### Screening films that contain indium for a target work function

Which of 13 films that contain indium has a work function of 4.24 eV, to within 0.06 eV? To answer this, the work function is calculated candidate by candidate with PBE, using VASP. The table below gives, for each candidate, the mean nearest-neighbour distance obtained in earlier calculations.

| candidate | crystal structure | film | mean nearest-neighbour distance (Å) |
|---|---|---|---|
| YIn2N3(001) | Immm | 19.9 Å | 2.3184 |
| Al2InAg2(001) | – | 10 Å, In at the surface | 2.7783 |
| InAlSb2(010) | Cm | 5.7 Å | 2.9089 |
| InPb(11-20) | R-3m | 3.5 Å | 3.2372 |
| InAg(11-20) | P3m1 | 6.5 Å | 2.8770 |
| Li3In(110) | Fm-3m | 4.7 Å | 2.8693 |
| In3NiAg(11-20) | P3m1 | 4.6 Å | 2.7163 |
| InP(110) | rock salt | 3.9 Å | 2.5470 |
| La2InCu2(101) | P4/mbm | 3.5 Å | 2.7502 |
| Y3Sc5In2N10(100) | – | 8 Å, In at the surface | 2.1816 |
| GaInN2(11-20) | R-3m | 7.9 Å | 2.1110 |
| In2Ni(101) | I4/mcm | 8.4 Å | 2.6431 |
| In4NiAg(100) | I422 | 6.8 Å | 2.6818 |

Since earlier results for films that contain indium show a smaller work function mostly accompanying a larger mean nearest-neighbour distance, this relation serves as a guide in the search.

The search starts with YIn2N3(001), whose work function is calculated to be 4.84 eV. Since the result lies above the target, we turn to a crystal with a larger mean nearest-neighbour distance, namely In2Ni(101) at 2.6431 Å. It gives 4.21 eV. With 4.21 eV, In2Ni(101) satisfies the target of 4.24 eV, and the search ends after two runs.